## A target longitudinal speed of sound among crystals of four elements

We seek, among 12 crystals of four elements, a crystal whose longitudinal speed of sound equals 4.324 km/s to within 0.100 km/s. Each candidate is computed in turn with PBE in VASP 6.6.1. From earlier calculations, the mean nearest-neighbour distance of every candidate is already known and is given in the following table.

| candidate | mean nearest-neighbour distance (Å) |
|---|---|
| Cd2HgTe2S (P3m1) | 2.72 |
| ScGaCu2O4 (P-3m1) | 1.91 |
| Zn4HgTeSe4 (Imm2) | 2.54 |
| GaIn3SbP3 (R3m) | 2.53 |
| ZrPtRuSi2 (I-4m2) | 2.49 |
| SrTi2PbO6 (P4mm) | 2.03 |
| CsRbTiCl6 (F-43m) | 2.66 |
| AlInSbP (Pm) | 2.54 |
| Hg4TeSe2S (P3m1) | 2.69 |
| AlGaIn2O6 (P-6m2) | 1.98 |
| Al2InSb2As (Cm) | 2.60 |
| GeSn2Te2Se (P3m1) | 2.95 |

Guided by earlier results for crystals of four elements, in which a larger mean nearest-neighbour distance mostly accompanies a lower longitudinal speed of sound, the search picks candidates accordingly. Starting with ScGaCu2O4 yields 6.275 km/s. A larger mean nearest-neighbour distance is needed, and ZrPtRuSi2 (2.49 Å) is calculated next, returning 5.828 km/s. Since the value is too high, GeSn2Te2Se is tried next, having a larger mean nearest-neighbour distance of 2.95 Å. It yields 3.134 km/s. A straight line through the last two results puts the target at a mean nearest-neighbour distance of about 2.75 Å. Closest among those left is Cd2HgTe2S (2.72 Å), which gives 3.085 km/s. This departure for Cd2HgTe2S shows that mean nearest-neighbour distance does not fully determine the outcome. We continue with the remaining candidates. A smaller mean nearest-neighbour distance is needed, and GaIn3SbP3 (2.53 Å) is calculated next, returning 4.393 km/s. Matching the target of 4.324 km/s, this crystal is the one sought, found after five runs.